Searching crystals that contain zirconium for a chosen mean nearest-neighbour distance

We had 14 crystals that contain zirconium and wanted one with a mean nearest-neighbour distance of 3.0463 Å, give or take 0.0300 Å. Each candidate took its own OFR2 calculation in VASP 6.6.1, one after the other. The mean atomic mass of every candidate was already known and was listed as follows.

```
candidate,mean atomic mass (u)
Zr4CN3 (I4/mmm),52
Zr2TiIn (P4/mmm),86
ZrHfPb4 (P-1),183
ZrSeO (P4/nmm),62
ZrHfCN (R3m),74
ZrHfTi2N4 (Pmm2),53
Zr3Al3PdRh2 (P-62m),74
Zr2TiZn (P4/mmm),74
ZrAlAu (half-Heusler),105
ZrTaNb2N4 (P3m1),64
ZrTi2N (Cmmm),50
Zr2InN (P6_3/mmc),78
ZrTe (WC type),109
ZrHf2N (Cmmm),116
```

The choice was guided by earlier results for crystals that contain zirconium, where those with a higher mean atomic mass mostly also had a larger mean nearest-neighbour distance.

We picked ZrHfCN to start with, and it came out at 2.2870 Å. With the result below the target, we chose ZrHfPb4, which had a higher mean atomic mass at 183 u, and got 3.0566 Å. That matched 3.0463 Å, which made this the crystal we had been after.